# Which value of the share of Hf replaced by Zr gives HfO2 (P4_2/nmc) the wanted effective electron mass

We sought the share of Hf replaced by Zr at which the effective electron mass of HfO2 (P4_2/nmc) reaches 0.900 mₑ, within 0.006 mₑ. The effective electron mass was calculated with optB88-vdW in CP2K 2026.2. The structures used here had been relaxed with PBEsol. Only 0, 25, 50, 75 and 100 % are available as settings for the runs.

A first calculation at 75 % yields 0.816 mₑ. The value is too low, and one run does not show which way to go. A run at 100 % gives 0.786 mₑ. A straight line through the last two runs points to about 5 %. The run at 0 %, the nearest setting, gives 0.904 mₑ. The search stops here, since the result matches 0.900 mₑ within the tolerance.